The task: find the strain along [001] under uniaxial stress at which the volume per atom of Mn2Cu2SbAs (P4mm) comes to 16.080 Å³, within 0.005 Å³. The runs use MACE-MPA-0 in MACE. Each run must use one of the listed settings. These are -2.4, -1.2, 0 and +1.2 %.

The first run, at +1.2 %, gives 16.143 Å³.
Here the result is too high. It is known that stretching a crystal usually gives it more volume. Following this, we try 0 %. It yields 16.110 Å³.
By a straight line through the last two points, the target lies at about −1.1 %. The run at −1.2 %, the nearest setting, gives 16.077 Å³.
That is close enough to 16.080 Å³. The search stops after three runs.